We want the biaxial strain in the (111) plane at which the Fermi velocity of Ru (fcc) reaches 7.035 ×10⁵ m/s, within 0.010 ×10⁵ m/s, and we find it with PBEsol calculations in Quantum ESPRESSO 7.5. The settings we can actually compute are -1, -0.5, 0, +0.5 and +1 %, and that is the full list.

At 0 %, our first calculation gives 6.931 ×10⁵ m/s. That is too low, and one run doesn't tell us which way to go, so we try +1 % next, which gives 6.793 ×10⁵ m/s.

We move away from the target with that step. So we turn around and try −0.5 %, which gives 6.985 ×10⁵ m/s. We take a linear estimate through the last two runs: about −0.89 %. The nearest available setting, −1 %, gives 7.034 ×10⁵ m/s. Close enough: the result sits within the tolerance, so the search ends here.